Among 12 crystals of space group P4/mmm, we look for one with a density of states near the Fermi level of 1.341 states/eV per atom, within 0.050 states/eV per atom. We calculate candidates one by one with PBE in SIESTA. PBEsol supplies the relaxed structures on which these calculations rest.

For each candidate, the table gives the known mean atomic mass.

| candidate | mean atomic mass (u) |
|---|---|
| Mn2ZnNi | 58.49 |
| Ta3Nb | 158.94 |
| MnNi6Pt | 75.27 |
| Cu7Ir | 79.63 |
| Ca2VMnO6 | 28.20 |
| NiRuSi4 | 45.35 |
| AlFe2Ir | 82.72 |
| BaSrNb2O6 | 50.68 |
| Ba2TiNbO6 | 51.14 |
| CoRuBi2O6 | 67.40 |
| Fe5Co2Ni2Pt | 70.96 |
| TiNbRu2 | 85.73 |

The choice follows a trend seen in earlier results for crystals of space group P4/mmm. Those with a higher mean atomic mass mostly have a higher density of states near the Fermi level. Our first choice, Ba2TiNbO6, yields 0.200 states/eV per atom. That is too low, so we turn to a crystal with a higher mean atomic mass: Ta3Nb, with 158.94 u. It gives 1.355 states/eV per atom. This crystal meets the requirement, and we end the search.